**A search among crystals of space group C2/c that contain oxygen for a target band gap**

Which of 14 crystals of space group C2/c that contain oxygen has a band gap of 1.2 eV, within a tolerance of 0.1 eV? To answer this, the band gap of individual candidates is calculated in turn with LAK in VASP 6.6.1. The calculations were performed on crystal structures that had first been relaxed with PBEsol. The mean atomic mass of each candidate is already known and is listed in the following table.

| candidate | mean atomic mass (u) |
|---|---|
| LiAuO2 | 59 |
| Ca2TeO5 | 36 |
| Ge2SnO6 | 40 |
| Pb2TeO5 | 78 |
| KSbO2 | 48 |
| MgGeO3 | 29 |
| Zn2Te3O8 | 49 |
| MgSiO3 | 20 |
| Ag2GeO2 | 64 |
| Sr2TeO5 | 48 |
| SbO2 | 51 |
| Au2GeO2 | 100 |
| Sn2TeO5 | 56 |
| Ba2TeO5 | 60 |

Earlier results for crystals of space group C2/c that contain oxygen show that those with a higher mean atomic mass mostly have a smaller band gap. This tendency guides the choice of candidates here.

The search begins with Ge2SnO6, for which the calculation gives 3.1 eV.

This value is too high, so a crystal with a higher mean atomic mass is considered next: Pb2TeO5, whose mean atomic mass is 78 u. It gives 2.8 eV.

Since the result exceeds the target, the next candidate is chosen with a higher mean atomic mass. This is Au2GeO2, with a mean atomic mass of 100 u, and its calculation yields 1.2 eV.

Au2GeO2 meets the target with 1.2 eV, after three runs.